The question is at which pressure the lattice parameter b of Sn3PbO4 (Cm) reaches 4.698 Å, within 0.001 Å. Calculations with rev-vdW-DF2 in VASP 6.6.1 answer it. Calculations are available only at 0, 0.5, 1 and 2 GPa.

At 0 GPa, the first run yields 4.714 Å. The result is too high, and because pressure usually shortens the lattice parameters, the search moves to 0.5 GPa, where the value is 4.709 Å.

Drawn through the last two runs, a straight line meets the target at about 1.60 GPa. The next run is at 2 GPa, the nearest setting, and gives 4.698 Å. This is close enough to the target, and three runs suffice.